Which of 9 crystals of space group P4mm has a Debye temperature of 361.5 K, within 10.0 K? The Debye temperature is calculated with PBEsol in the unnamed plane-wave code, one candidate at a time.

Candidates with their known mean atomic mass:

```
candidate  mean atomic mass (u)
TiMoGe2                   72.27
ZrHfTi2N4                 52.68
AlRhRuMo                  81.73
HfTiPb2O6                 73.68
TaCuW2                   153.04
ZrTi2TaN4                 52.99
CuAgIrRu                 116.18
TiAlWMo                   88.66
TiAlCuAg                  61.57
```

In earlier results for crystals of space group P4mm, a lower Debye temperature was mostly found together with a higher mean atomic mass. This steers the choice.

The first crystal calculated is ZrTi2TaN4, giving 674.8 K. That is above the target. Moved to a higher mean atomic mass with CuAgIrRu, at 116.18 u. Result: 381.0 K. Since the last result is too high, tried TaCuW2 (a higher mean atomic mass, 153.04 u) and got 340.1 K. No crystal found. From what has been calculated, and from the rule the search followed, a suitable crystal ought to have a mean atomic mass somewhere between 116.18 u and 153.04 u. None of the candidates not yet tried sits in that interval. The nearest value obtained was that of CuAgIrRu, 381.0 K.